Which of 12 point defects in crystals that contain molybdenum has a maximum gap near the Fermi level of 0.56 eV, within 0.02 eV? Candidates are calculated one at a time with PBE+D3(BJ) using VASP 6.6.1. For reference, the table gives the change in volume per atom of all candidates. The numbers are from earlier calculations.

```
candidate,crystal structure,defect,change in volume (%)
Mo2SeS3,P3m1,8.33% Sb,1.112
CdMoTeO6,P-42_1m,"Cu-doped, cell of 36 atoms",-1.853
WMo3TeS7,P3m1,"Sc-doped, cell of 36 atoms",0.736
Mo2TeSe3,P3m1,"Br-doped, −3% biaxial strain in the (0001) plane, cell of 24 atoms",0.169
WMo3TeSe7,Cm,"S-doped, cell of 24 atoms",-0.728
WMoTeSe3,P3m1,"P-doped, cell of 36 atoms",-1.166
Mo2Se3S,Pmn2_1,"As-doped, cell of 24 atoms",-1.291
W2Mo2Se3S5,P3m1,"Br-doped, cell of 36 atoms",-0.025
WMoS4,P-6m2,"V-doped, −1% biaxial strain in the (0001) plane, cell of 24 atoms",-1.538
WMo3Se4S4,P3m1,25% As,0.286
MoSeS,R3m,8.33% Sb,-0.073
W3MoSe2S6,Pm,"Br-doped, cell of 24 atoms",1.430
```

For point defects in crystals that contain molybdenum, earlier data link change in volume per atom and maximum gap near the Fermi level in opposite directions. A larger change in volume per atom mostly comes with a smaller maximum gap near the Fermi level. The search follows this link.

The first crystal tried is Mo2SeS3 with 8.33% Sb, with a maximum gap near the Fermi level of 0.39 eV. The value falls short of the target. The search moves to a smaller change in volume per atom. Sc-doped WMo3TeS7 has 0.736 % and gives 0.30 eV. This goes against the rule of thumb. Sc-doped WMo3TeS7 moved the result away from the target. Factors other than the change in volume per atom play a part. Since the result is too low, I moved to Br-doped Mo2TeSe3, whose change in volume per atom is smaller at 0.169 %, and this gives 0.33 eV. The value is too low. The next crystal, MoSeS with 8.33% Sb, has a smaller change in volume per atom of -0.073 %. The result is 0.56 eV. The search is complete after four runs. This crystal meets the target.